# Searching crystals of space group R-3 for a chosen minimum direct gap

This example shows how to search 9 crystals of space group R-3 for a minimum direct gap of 2.52 eV, to within 0.20 eV, by calculating the minimum direct gap of one candidate at a time with r2SCAN in GPAW. Here is the formation energy of each candidate, as found in earlier calculations.

| candidate | formation energy (eV/atom) |
|---|---|
| CoSnO3 | -1.52 |
| CaMgC2O6 | -2.34 |
| Mg6TeSeO12 | -2.23 |
| In6WO12 | -1.94 |
| TiRuO3 | -2.11 |
| MgSnB2O6 | -2.52 |
| CaSnB2O6 | -2.63 |
| MgSiO3 | -2.91 |
| TaSn2BiO6 | -1.80 |

Among crystals of space group R-3, a higher formation energy has mostly gone with a smaller minimum direct gap in earlier results, and this helps us decide what to try next. The search starts with CaMgC2O6, for which we obtain 6.20 eV. We are above the target, so we go to CoSnO3, whose formation energy is higher at -1.52 eV/atom. This gives 1.04 eV. Fitting a straight line to the last two results, we expect the target near a formation energy of -1.76 eV/atom. We try TaSn2BiO6, the nearest remaining candidate at -1.80 eV/atom, and get 2.51 eV. That is close enough to the target of 2.52 eV, so the search ends with this crystal.